Screening crystals that contain sulfur for maximum zone-centre phonon frequency without LO shift

Exercise: which of 11 crystals that contain sulfur has a maximum zone-centre phonon frequency without LO shift of 430.3 cm⁻¹, within 9.0 cm⁻¹? The maximum zone-centre phonon frequency without LO shift is calculated one candidate at a time with optB88-vdW in CP2K. The candidates and their known mean atomic masses:

| candidate | mean atomic mass (u) |
|---|---|
| SiS2 (CdI2 type) | 30.7 |
| NbWSeS3 (P3m1) | 75.3 |
| LiAlS2 (R-3m) | 24.5 |
| Ge3PbSe2S2 (Imm2) | 80.9 |
| CsBiS2 (R-3m) | 101.5 |
| ReTeS (R3m) | 115.3 |
| TiTa2MoS8 (Pmm2) | 63.5 |
| TiSnS4 (P-3m1) | 49.1 |
| ZrHfSe3S (P3m1) | 89.8 |
| MoS2 (P6_3/mmc) | 53.4 |
| CdSnS2 (P4/mmm) | 73.8 |

Among crystals that contain sulfur, a higher mean atomic mass mostly goes with a lower maximum zone-centre phonon frequency without LO shift, according to earlier results. The search uses this rule.

The first candidate is ZrHfSe3S. Its maximum zone-centre phonon frequency without LO shift comes out as 310.4 cm⁻¹. The result is below target, so a lower mean atomic mass is called for. TiTa2MoS8 has 63.5 u and comes out at 396.1 cm⁻¹. The line through the two most recent results reaches the target near a mean atomic mass of 53.0 u. We take MoS2 (53.4 u) and obtain 452.3 cm⁻¹. The search stops here after three runs. The rule and the data collected up to this point place the mean atomic mass of the wanted crystal between 53.4 u and 63.5 u, and none of the remaining candidates falls in that range. Of all results, MoS2's value of 452.3 cm⁻¹ came closest.